Calculations with PBEsol in VASP 6.6.1 determine at which pressure the linear thermal expansion coefficient at 300 K of SnO2 (rutile) reaches 2.8 ×10⁻⁶/K, to within 0.1 ×10⁻⁶/K. Only the settings 0, 1.5, 3 and 6 GPa can be computed.

The first run, at 0 GPa, gives 3.4 ×10⁻⁶/K.

An extreme setting was tried first and returned a value above the target. The search continues on the one side left, with 3 GPa, which gives 2.8 ×10⁻⁶/K.

This matches the target within the tolerance. The search ends here, after two runs.